Screening crystals of three elements by their minimum direct gap

Which of 10 crystals of three elements has a minimum direct gap of 2.912 eV, within 0.100 eV? To find out, the minimum direct gap is calculated for one candidate at a time with PBE in GPAW. Before these calculations, the crystal structures had been relaxed with a different method, namely LDA.

Each candidate's mean atomic mass, known beforehand, appears in the table that follows.

```
candidate	structure	mean atomic mass (u)
LaAgO2	R-3m	70
InHO2	Pmn2_1	37
TaGaO4	P1	52
Sn4Se3S5	R3m	73
Al2Ga3P5	Cm	42
K2SiF6	Fm-3m	24
CsPbBr3	Amm2	116
SiSn3S8	R-3m	53
CsLaO2	P4mm	76
TaAlO4	P-4m2	45
```

Earlier results for crystals of three elements show that those with a higher mean atomic mass mostly have a smaller minimum direct gap. This trend guides the choice of which candidate to try next.

Our first calculation is for TaGaO4, and it returns a minimum direct gap of 4.104 eV.

Because the last value is too high, the next candidate should have a higher mean atomic mass. Sn4Se3S5, at 73 u, is chosen and yields 0.619 eV.

Drawing a straight line through the two latest results, we expect the target near a mean atomic mass of 59 u. The closest remaining candidate is SiSn3S8 (53 u), which yields 0.999 eV.

The results gathered so far, read alongside the rule that steered the search, point to a mean atomic mass somewhere between 52 u and 53 u for the crystal we are looking for. None of the remaining candidates lies in that range, so the search stops here. Of all the crystals computed, TaGaO4 came nearest, at 4.104 eV.